For RbN3 (P4/mmm), we vary the biaxial strain in the (100) plane until the volume per atom matches 20.477 Å³ within 0.060 Å³. All runs use PET-MAD-S 1.6 in UPET. The available settings are limited to -1.5, 0, +1.5 and +3 %.

A first run at 0 % gives a value of 19.637 Å³. We know that stretching a crystal usually gives it more volume. As the present value is too low, the search continues with +1.5 % and obtains 20.045 Å³. The last two runs define a straight line that meets the target at about +3.1 %. We therefore calculate at +3 %, the nearest option, which gives 20.477 Å³. This value is within the tolerance, which ends the search.

We summarize all of these runs in the table below, listed in the order in which they ran.

| strain (%) | volume per atom (Å³) |
|---|---|
| 0 | 19.637 |
| 1.5 | 20.045 |
| 3 | 20.477 |